Finding the strain along [010] under uniaxial stress that gives W2MoSeS5 (Cm) a chosen minimum direct gap

This page records a search for the strain along [010] under uniaxial stress at which the minimum direct gap of W2MoSeS5 (Cm) comes to 1.391 eV, with a tolerance of 0.020 eV. All runs use PBE+D3(BJ) in GPAW. The set of possible runs is fixed: -2, -1, 0, +1 and +2 %.

We start at 0 %, which gives 1.440 eV. Too high, then, and with one run there is no telling which direction helps. A run at +1 % follows and yields 1.350 eV. None of the available settings is within the tolerance. The target, 1.391 eV, falls between the results for 0 % and +1 %, and these two are neighbours. Of the two, +1 % is closer, with 1.350 eV. Drawing a straight line between the two results gives about +0.5 % for the target.